**Setting the density of HfTi2NbO8 (Pmmm) by varying the biaxial strain in the (001) plane**

Which biaxial strain in the (001) plane gives HfTi2NbO8 (Pmmm) a density of 6.156 g/cm³, allowing 0.020 g/cm³? The answer comes from calculations with r2SCAN, run in VASP. Runs can only be done at -3.6, -2.4, -1.2 and 0 %. Nothing in between is available.

Starting at 0 %, the calculation returns 6.040 g/cm³.

The value so far is too low. Since stretching a crystal usually lowers its density, the next run moves to -2.4 %, which gives 6.274 g/cm³.

The linear estimate from the last two runs puts the target near -1.2 %. We run at -1.2 %, the closest setting, and obtain 6.155 g/cm³.

The target of 6.156 g/cm³ is met within the tolerance, and the search finishes after three runs.

Each run described in this section is given in the table, ordered by when it was made.

```
strain (%)  density (g/cm³)
0                     6.040
-2.4                  6.274
-1.2                  6.155
```